We want the c-axis lattice thermal conductivity at 300 K of Al2BP3 (P3m1) to be 31.10 W/(m K), give or take 0.50 W/(m K). The setting we change is the biaxial strain in the (0001) plane. Each run is a PBEsol calculation in Quantum ESPRESSO. Pick from -2.4, -1.6, -0.8 and 0 %. Those are the only settings we can run.

The first try is at 0 %, and it gives 29.66 W/(m K). Since the first setting was at the end of the list and gave a value that is too low, the remaining settings all lie on one side. We take -0.8 %. The result is 32.32 W/(m K). The target of 31.10 W/(m K) is bracketed by -0.8 % and 0 %, which are neighbouring settings. Both results still fall outside the tolerance. We report -0.8 % as the closest, with 32.32 W/(m K). If we draw a straight line between the two results, the target sits at about -0.43 %.